Calculations with PBEsol in Quantum ESPRESSO are used to find the thickness of a film with (110) faces for which AlCo (CsCl type) attains a density of states near the Fermi level of 0.708 states/eV per atom, to within 0.020 states/eV per atom. The settings considered here are restricted to 6, 8, 10 and 12 Å.

At 12 Å, a value of 0.517 states/eV per atom is obtained.

The first calculation used the setting at one end of the range and gave a value below the target. The search was accordingly restricted to the remaining side, where 8 Å yielded 0.695 states/eV per atom.

This lies within the tolerance, and the search was concluded after two runs.